### Screening films that contain gallium for a given value of band gap

One candidate at a time, PBE calculations in the unnamed code give the band gap of 14 films that contain gallium, with the aim of reaching 0.586 eV within 0.090 eV.

The following table lists the mean nearest-neighbour distance of each candidate, taken from earlier calculations.

```
candidate           crystal structure    film  mean nearest-neighbour distance (Å)
AlGa4P5(100)                     Imm2   7.8 Å                                2.355
SrAl2GaSi(11-20)                P-3m1   6.3 Å                                2.641
LuGaO3(11-20)                     R3c   8.1 Å                                1.943
Ga3As2P(010)                     Imm2  18.0 Å                                2.416
Al5GaAs6(100)                    C2/m  13.4 Å                                2.587
ZrGa3(100)                     I4/mmm  10.0 Å                                2.752
Al2Ga3SbAs4(010)                 Imm2   4.1 Å                                2.446
GaPt(001)                       P2_13   7.5 Å                                2.566
Ga5AsP4(11-20)                    R3m   7.9 Å                                2.370
Ga6Sb2AsP3(100)                    C2   6.1 Å                                2.433
Ga4SbAsP2(11-20)                  R3m   8.1 Å                                2.418
Ga3InSb2As2(11-20)               P3m1  10.7 Å                                2.562
Al4GaP5(100)                     Imm2   3.9 Å                                2.301
GaInAsP(11-20)                    R3m  12.4 Å                                2.444
```

Since earlier results for films that contain gallium show that those with a larger mean nearest-neighbour distance mostly have a smaller band gap, the mean nearest-neighbour distance of each candidate offered a guide to where its band gap would lie. Al5GaAs6(100) is calculated first. Its band gap is 0.000 eV. With the value too low, a candidate with a smaller mean nearest-neighbour distance follows. Al2Ga3SbAs4(010), whose mean nearest-neighbour distance is 2.446 Å, gives 1.136 eV. According to a straight line through the last two results, a mean nearest-neighbour distance of about 2.514 Å should meet the target. The closest of the remaining crystals is Ga3InSb2As2(11-20), with 2.562 Å, which gives 0.569 eV. This crystal is the one that was looked for, and the search ends after three runs.